### Tuning the biaxial strain in the (001) plane to reach a chosen maximum zone-centre phonon frequency without LO shift for YCuSO (Pmm2)

We wanted to find the biaxial strain in the (001) plane at which the maximum zone-centre phonon frequency without LO shift of YCuSO (Pmm2) came to 482.07 cm⁻¹, within 3.00 cm⁻¹, and answered this with PBEsol calculations in VASP. Calculations were limited to the settings 0, +0.8, +1.6 and +2.4 %.

We began at +1.6 % and obtained 444.35 cm⁻¹.

Too low, but one run alone did not reveal which way to move. A run at +2.4 % followed and gave 422.88 cm⁻¹.

Treating the last two results as lying on a straight line gave an estimate of about +0.19 %, so the next run was made at 0 %, yielding 482.55 cm⁻¹.

The value was within the tolerance of the target, which ended the search.